The share of Ge replaced by Si at which Ge2N2O (Cmc2_1) reaches a target lattice parameter a

This section records a search for the share of Ge replaced by Si that brings the lattice parameter a of Ge2N2O (Cmc2_1) to 9.43 Å, with a tolerance of 0.02 Å. All runs use PBE in Quantum ESPRESSO 7.5. Calculations are available only at the following settings: 0, 25, 50, 75 and 100 %.

The search begins at 75 %, which gives 9.08 Å. Too low so far. To find out which way to move, a second run is made at 25 %, and it yields 9.32 Å.

A linear estimate based on the last two runs gives about 2 %. Taking the nearest available setting, 0 %, the result is 9.44 Å. The result agrees with the target of 9.43 Å within the tolerance, so the search stops here.